The density of 12 crystals that contain titanium is calculated one by one with PET-OMAD-S in UPET 0.3.1 until one comes to 10.915 g/cm³ within 0.300 g/cm³.

Known values of mean atomic mass for all candidates:

<table>
<tr><th>candidate</th><th>structure</th><th>mean atomic mass (u)</th></tr>
<tr><td>Ti8C5</td><td>R-3m</td><td>34.1</td></tr>
<tr><td>Ti2MoCN2</td><td>P3m1</td><td>38.6</td></tr>
<tr><td>Ti2AlN</td><td>P6_3/mmc</td><td>34.2</td></tr>
<tr><td>HfTi</td><td>Pmm2</td><td>113.2</td></tr>
<tr><td>TiTaSi4</td><td>P2_1/m</td><td>56.9</td></tr>
<tr><td>TiZnCu2S4</td><td>I-42m</td><td>46.1</td></tr>
<tr><td>Hf2TiMoN4</td><td>R3m</td><td>69.6</td></tr>
<tr><td>Ti3Sb</td><td>Pm-3n</td><td>66.3</td></tr>
<tr><td>TiZn2Ir</td><td>P4/mmm</td><td>92.7</td></tr>
<tr><td>TiWO4</td><td>Pnc2</td><td>49.3</td></tr>
<tr><td>Zr2Hf3TiN6</td><td>C2/m</td><td>70.8</td></tr>
<tr><td>TiAl5</td><td>R-3c</td><td>30.5</td></tr>
</table>

Within crystals that contain titanium, earlier data link a higher mean atomic mass with a higher density in most cases. This guides the choice, and the rule is not applied beyond crystals that contain titanium.

The first candidate is Ti8C5, with a density of 4.692 g/cm³.

Below target, so a higher mean atomic mass is needed. TiZn2Ir, at 92.7 u, gives 10.941 g/cm³.

With this result the crystal meets the target of 10.915 g/cm³, after two runs in all.